At which biaxial strain in the (0001) plane does Mo4Se7S (P3m1) attain a volume per atom of 19.513 Å³, within 0.020 Å³? The question was addressed by a series of PBE+D3(BJ) calculations in GPAW. Only the settings -0.5, 0, +0.5 and +1 % can be used for the runs.

Starting at +1 % gave 19.665 Å³. It is known that stretching a crystal usually gives it more volume. Because the current value is too high, +0.5 % was chosen next, and it yielded 19.509 Å³. The target of 19.513 Å³ is thereby met within the tolerance, and the search was stopped. If exactly 19.513 Å³ is required, interpolation between the runs gives a setting of about +0.513 %.